# Picking out one of the crystals of space group P-6m2 by its elastic constant C33

The goal is an elastic constant C33 of 554 GPa, with a tolerance of 20 GPa, among 11 crystals of space group P-6m2. We work through them one by one with PBEsol calculations in the unnamed code. So before starting, here is the mean nearest-neighbour distance of each candidate, as found in earlier calculations.

```
candidate,mean nearest-neighbour distance (Å)
AlCu6Rh,2.553
Ta2Nb2VN5,2.177
Fe3Ge2,2.345
TiNbAlC,2.303
CaLiGa,2.908
ZrHfN2,2.260
Mo2AlC,2.307
Sr2Au2AsP,2.774
HfNb5N6,2.195
HfMo3N4,2.142
Nb2SiC,2.354
```

Among crystals of space group P-6m2, a larger mean nearest-neighbour distance has mostly gone with a lower elastic constant C33 in earlier results, so we can use the mean nearest-neighbour distance as a guide.

We start with AlCu6Rh, and its elastic constant C33 comes out at 308 GPa.

Since that's too low, we look for a smaller mean nearest-neighbour distance. For TiNbAlC the mean nearest-neighbour distance is 2.303 Å, and the result is 285 GPa.

The rule of thumb doesn't hold for TiNbAlC: the result got further from the target, so other things matter besides the mean nearest-neighbour distance. We're under the target, so the next candidate should have a smaller mean nearest-neighbour distance. HfMo3N4 has 2.142 Å, and it comes out at 544 GPa.

That meets the target of 554 GPa within the tolerance, so this crystal is the answer. The search took three runs.